For Al4Cu4PdSn (Cm), which biaxial strain in the (001) plane gives a mean nearest-neighbour distance of 2.5053 Å? Within 0.0008 Å is close enough. Calculations with PET-OMat-S in UPET will tell. Bear in mind that the runs are limited to 0, +0.5, +1 and +1.5 %.

The first run is at 0 %. It gives 2.5004 Å. The current value is too low. It is known that stretching a crystal usually moves its atoms apart. This points towards +1 %, which gives 2.5108 Å. A straight line through the last two runs reaches the target at about +0.47 %. The nearest setting available is +0.5 %. It gives 2.5056 Å. That is close enough to 2.5053 Å. The search stops after three runs.